The target is a volume per atom of 8.79 Å³ for GaAlN2 (R-3m), with an accepted deviation of 0.01 Å³. The required strain along [0001] under uniaxial stress is found from a series of PBEsol calculations in Quantum ESPRESSO 7.5. Calculations can be performed only at -0.8, 0, +0.8 and +1.6 %.

The search is started at 0 %, where 8.84 Å³ is found.

So far the result is too high. It is known that stretching a crystal usually gives it more volume. The search is therefore moved to −0.8 %, and 8.79 Å³ is obtained.

With this result inside the tolerance, the search is complete after two runs.